For ScAl3 (Cu3Au type), the aim is to find the pressure at which the mean nearest-neighbour distance comes to 2.82 Å, within 0.01 Å, using PET-MAD-S 1.6 calculations in UPET 0.3.1. Only the settings 0, 2.5, 5 and 10 GPa were available for the runs.

Starting at 0 GPa, the calculation gives 2.90 Å. It is known that pressure usually brings the atoms closer together. With the present value too high, the next run therefore uses 2.5 GPa, which yields 2.87 Å. Drawing a straight line through the last two results puts the target at about 6.7 GPa, so the next run is at 5 GPa, the nearest setting available. It gives 2.85 Å. From a straight line through the last two points, about 8.8 GPa should reach the target. Running at the nearest setting, 10 GPa, gives 2.80 Å. No setting reaches the target. The neighbouring settings 5 GPa and 10 GPa give results on either side of 2.82 Å, but neither lies within the tolerance. The closer of the two is 10 GPa, with 2.80 Å. A straight line between the two results reaches the target at about 8.0 GPa.